# Which of the crystals that contain indium has the required elastic constant C13

Which of 11 crystals that contain indium has an elastic constant C13 of 109.99 GPa, within 4.00 GPa? We calculated the elastic constant C13 for one candidate at a time with SevenNet-0 in SevenNet. From earlier calculations, the candidates have the following formation energies:

```
candidate          formation energy (eV/atom)
ScAlIn2O6 (P-6m2)                      -2.413
MgInBi (P4/nmm)                        -0.099
In4As3P (P3m1)                         -0.220
ScGaIn4N6 (P3m1)                       -0.305
AlGaIn2Sb4 (P3m1)                      -0.128
YGa2InN4 (P-42m)                       -0.501
AlInO3 (R32)                           -2.226
Y2GaInO6 (P-6m2)                       -2.664
In3SbAsP (P3m1)                        -0.160
Li6In5Sn (P3m1)                        -0.278
AlIn2Bi3 (P3m1)                         0.039
```

Going by earlier results for crystals that contain indium, candidates with a higher formation energy should mostly have a lower elastic constant C13, so the choice is made on that basis.

The first candidate is ScGaIn4N6, with an elastic constant C13 of 86.89 GPa. The result is below the target, so we moved to YGa2InN4, whose formation energy is lower at -0.501 eV/atom. It gives 104.40 GPa. That is too low, so next is a crystal with a lower formation energy: AlInO3, at -2.226 eV/atom. It gives 111.58 GPa. At 111.58 GPa, AlInO3 meets the target, and the search needed three runs.